**Matching a required longitudinal speed of sound within a set of crystals that contain niobium**

From 11 crystals that contain niobium, a crystal is to be identified whose longitudinal speed of sound is 7.7 km/s, within 0.1 km/s. The longitudinal speed of sound is obtained one candidate at a time from SevenNet-0 calculations in SevenNet. Earlier calculations provide the volume per atom for every candidate, as shown below.

```
candidate  structure  volume per atom (Å³)
Nb2Fe3Mo        R-3m                14.225
Nb2CO           Imm2                11.487
TiNbCo4         Pmma                12.547
TaNbC           P3m1                14.181
Ti5NbN6        P-3m1                 9.860
Zr3Nb2N5        R-3m                11.802
NbMo3            P-1                16.482
TaNb3O8         P2/m                12.206
Y2TaNbO8          C2                12.710
NbSiC2        P6_3mc                12.334
ZrTiNbN3        Imm2                11.048
```

Among crystals that contain niobium, the longitudinal speed of sound has in earlier results mostly fallen as the volume per atom rises, and the search is guided accordingly.

The first crystal calculated is TaNb3O8, with a result of 6.6 km/s.

To raise the result, the search moves to a smaller volume per atom: ZrTiNbN3, with 11.048 Å³, gives 7.7 km/s.

As this agrees with the target value of 7.7 km/s within the tolerance, this crystal is the one sought.